The task: find among 9 crystals of space group I4/mmm one whose effective hole mass is 1.395 mₑ, within 0.040 mₑ. I worked through the candidates one at a time with PBEsol in VASP. I used crystal structures that had already been relaxed with PBE.

Earlier calculations already give the band gap of each candidate, and I have collected them in the table below.

```
candidate	band gap (eV)
Ca3Br4F2	4.1
Zr2Pb3O7	2.0
Mg4ZnO5	2.5
TaNbAl2Pb4O12	1.2
LiAgS	1.9
Ca3Zr2O7	3.0
Li4AgBr5	1.5
Sr4Sb2O	0.9
Sr4Hf3O10	3.6
```

For crystals of space group I4/mmm, earlier results show a clear tendency: a larger band gap mostly comes with a larger effective hole mass. I let this guide the choice. I began with TaNbAl2Pb4O12 and got 0.465 mₑ. The value is too low, so the next candidate has a larger band gap: Ca3Zr2O7, at 3.0 eV, giving 1.367 mₑ. With this, the search is over: this crystal is the one I was after.